We seek the biaxial strain in the (010) plane for which the calculated volume per atom of Na2SiO3 (Cmc2_1) equals 13.07 Å³ within 0.02 Å³. All runs use WC in SIESTA. Runs can be carried out at -1, 0, +1 and +2 %, and at no other setting.

A first calculation at +2 % gives 13.23 Å³. The value so far is too high. Since stretching a crystal usually gives it more volume, the next setting is +1 %, which gives 13.08 Å³. Since this value is within the tolerance, no further run is needed. In total, the search took two runs.